The goal is a density of 2.97 g/cm³, within 0.01 g/cm³, for Al4C3 (R-3m). The setting to adjust is the biaxial strain in the (0001) plane, and each run uses PBE in VASP. Runs can only be set up at the following settings: -1.6, -0.8, 0, +0.8 and +1.6 %.

We start at 0 % and obtain 2.93 g/cm³. So far the result is too low, and it is known that stretching a crystal usually lowers its density. The search therefore continues with −1.6 % and obtains 3.01 g/cm³. The last two runs, joined by a straight line, point to about −0.80 %. At −0.8 %, the nearest setting available, the result is 2.97 g/cm³. That is close enough to 2.97 g/cm³: −0.8 % gives 2.97 g/cm³, and three runs were needed.